# Which of the crystals that contain cadmium reaches the wanted band gap

Target: a band gap of 0.7 eV ± 0.1 eV, among 10 crystals that contain cadmium. Each band gap is calculated individually with HSE06@PBE in GPAW. The geometries used here were relaxed with PBEsol in a separate step.

The mean atomic mass is available for each candidate beforehand:

| candidate | mean atomic mass (u) |
|---|---|
| CdSnH2O4 (Pm) | 37.1 |
| BaCdBiF (P4/nmm) | 119.4 |
| Cd4Te3S (Pm) | 108.1 |
| BaMgCdTeO6 (F-43m) | 49.8 |
| MgCdGe2O6 (R3) | 37.8 |
| Cd3Te2S (P3m1) | 104.1 |
| SrCd3F8 (Pm-3m) | 48.1 |
| Cd5PbTeSe3S2 (Cm) | 99.8 |
| Cd3TeSeS (Pmm2) | 96.0 |
| Li2CdGeO4 (C2/m) | 32.9 |

The choice of candidate follows a trend seen in earlier results for crystals that contain cadmium: a higher mean atomic mass mostly comes with a smaller band gap. The first candidate is Cd4Te3S, with a band gap of 1.1 eV. Since the value is too high, we choose BaCdBiF, whose mean atomic mass is higher at 119.4 u. The result is 0.7 eV. This crystal meets the target of 0.7 eV within tolerance, so the search stops.